To find the biaxial strain in the (001) plane that gives Hf2TiC3 (P2/m) a volume per atom of 11.193 Å³ (within 0.030 Å³), we ran a series of PET-OMat-S calculations in UPET 0.3.1. Only the settings -3.6, -2.4, -1.2 and 0 % can be used here, so any value in between has to be judged from these runs.

Starting at 0 %, we obtain 11.814 Å³. At this point the result is too high. It is known that stretching a crystal usually gives it more volume. Following that, the next run uses −2.4 %, and the value there is 11.415 Å³.

A linear estimate from the last two runs puts the target near −3.7 %. We run at −3.6 %, the closest available setting, and get 11.208 Å³. That meets the target within the tolerance, which ends the search after three runs.